The strain along [100] under uniaxial stress at which B3PN2 (I-4m2) attains a given c-axis lattice thermal conductivity at 300 K

At what strain along [100] under uniaxial stress does the c-axis lattice thermal conductivity at 300 K of B3PN2 (I-4m2) come to 65 W/(m K), within 2 W/(m K)? This is settled by calculations with PET-OMat-S in UPET. Runs could be performed at 0, +1.5, +3 and +4.5 % and at no other settings.

Starting at 0 %, the result is 105 W/(m K). The first run, at the extreme end of the available settings, gives a value above the target, so only the settings on one side remain. The next is +1.5 %, which gives 91 W/(m K). By a linear estimate from the last two runs, the target lies at about +4.3 %. The nearest setting, +4.5 %, yields 65 W/(m K). This is close enough to the target, and three runs suffice.